At which pressure does the band gap of SrSe (rock salt) come to 2.60 eV, within 0.01 eV? Calculations with r2SCAN, performed in GPAW, are used to answer this. Calculations are available only at the following settings: 0, 1, 2 and 4 GPa.

The first run, at 4 GPa, gives 2.52 eV.

The opening run was placed at the end of the range and returned a value below the target. This leaves candidate settings on one side only. The run at 1 GPa follows and yields 2.64 eV.

A linear estimate from the last two runs places the target near 2.0 GPa. The run is therefore made at 2 GPa, the closest available setting, and gives 2.60 eV.

The result agrees with the target of 2.60 eV within the tolerance, so no further runs are needed.